Which of 11 crystals that contain sulfur has a minimum direct gap of 0.5 eV, within 0.1 eV? To answer this, the minimum direct gap is computed for each candidate in turn, with AM05 in Elk. The crystal structures were relaxed beforehand with PBEsol, a different method from the one used for these values.

The table below lists each candidate together with its mean atomic mass, which is already known.

| candidate | mean atomic mass (u) |
|---|---|
| CdPbS2 (Pmmn) | 96 |
| MgS (wurtzite) | 28 |
| Sr3SO2 (P-3m1) | 54 |
| AgAuS (Cmcm) | 112 |
| Cd2TeS (P-4m2) | 96 |
| ZnS (P6_3mc) | 49 |
| BeCd3SeS3 (R3m) | 65 |
| MgCd3SeS3 (R3m) | 67 |
| MgPbS2 (Pmmn) | 74 |
| Zn4TeSe2S (Pmm2) | 72 |
| MgZnSeS (P3m1) | 50 |

In selecting candidates, use was made of the observation that crystals that contain sulfur with a higher mean atomic mass mostly have a smaller minimum direct gap, according to earlier results.

MgPbS2 is calculated first and gives 1.5 eV.

To lower the result, a candidate with a higher mean atomic mass is selected: Cd2TeS (96 u), giving 0.5 eV.

This crystal is therefore the one sought.